# Tuning the lattice parameter a of YAgO2 (P6_3/mmc) by pressure

Question: at which pressure does the lattice parameter a of YAgO2 (P6_3/mmc) reach 3.380 Å, within 0.008 Å? Calculations with r2SCAN in the unnamed plane-wave code are used to answer it. Only the following settings can be checked: 0, 4, 8, 12 and 16 GPa.

Run 1 was made at 16 GPa and gave 3.341 Å. The value so far is too low. Since pressure usually shortens the lattice parameters, the next run moves to 8 GPa, which gives 3.414 Å. A straight line through the last two runs reaches the target at about 11.7 GPa. The nearest available setting is 12 GPa, which gives 3.376 Å. The result meets the target (3.380 Å) within tolerance. Search complete.